For Mn2CoO3 (Immm), the biaxial strain in the (001) plane is adjusted until the volume per atom comes to 9.627 Å³, within 0.009 Å³. The volume per atom is calculated with PBEsol in VASP. Runs are available only at -2.4, -1.6, -0.8 and 0 %.

Starting at 0 %, the calculation gives 9.689 Å³. So far the result is too high. Because stretching a crystal usually gives it more volume, the search moved to -0.8 %. That run gave 9.630 Å³. The target of 9.627 Å³ is reached within the tolerance. The search ends here after two runs.